The share of Mg replaced by Cd that gives MgAg (CsCl type) a chosen volume per atom

The task is to find a share of Mg replaced by Cd for MgAg (CsCl type). At that share of Mg replaced by Cd, the volume per atom should be 18.158 Å³, within 0.020 Å³. Calculations with PBEsol in VASP answer this. The settings at which a calculation may be performed are restricted to 0, 25, 50, 75 and 100 %.

A first calculation at 0 % gives 17.681 Å³. The first value was too low. It came from a setting at the end of the range. Every other setting lies on the same side. We try 50 % and get 17.885 Å³.

The direction was right. The step was too short. So 75 % is next, and it gives 18.034 Å³. A linear estimate from the last two runs points to about 96 %. The run at 100 % is the nearest possible. Its value is 18.162 Å³. The target is met within the tolerance. That ends the search after four runs.